Finding the strain along [100] under uniaxial stress that gives V2O5 (Pmmn) a chosen band gap

At which strain along [100] under uniaxial stress does the band gap of V2O5 (Pmmn) come to 1.166 eV? The tolerance is 0.008 eV. To answer this, I ran LDA calculations in VASP. The set of possible settings is -1, 0, +1 and +2 %, and no others can be run.

At +1 %, the first run gives 1.216 eV. So far the value is too high. A single run cannot show the direction. The next run is at -1 %. It gives 1.330 eV. A linear estimate from the last two runs puts the target near +1.9 %. The closest setting I can use is +2 %. The result there is 1.167 eV. This result is within the tolerance of the target. The search ends here.